The task is to find the pressure that brings the lattice parameter c of AlInCdO4 (R3m) to 26.9446 Å, within 0.0200 Å, with PBE calculations in CP2K. No settings other than 0, 5, 10 and 15 GPa were accessible to the calculations.

The initial run at 0 GPa yields 27.2733 Å. The value so far is too high. Since pressure usually shortens the lattice parameters, the next setting is 5 GPa, which gives 27.0950 Å. A straight line through the last two runs reaches the target at about 9.2 GPa. The nearest available setting, 10 GPa, gives 26.9437 Å. The result meets the target of 26.9446 Å within the tolerance, so the search stops here.